The question is at which biaxial strain in the (100) plane the strain normal to the plane of SiO2 (rutile) reaches -0.7 %, within 0.1 %, and PET-OMAD-S+D3(BJ) calculations in UPET 0.3.1 are used to find it. We can run the calculation at -1.6, -0.8, +0.8 and +1.6 % and at no other setting.

At +1.6 %, the first result is -1.3 %. The value so far is too low, and since a crystal that is stretched in a plane usually gets thinner across it, the next setting to try is +0.8 %, which gives -0.7 %. That is within the tolerance of the target, so the search stops here.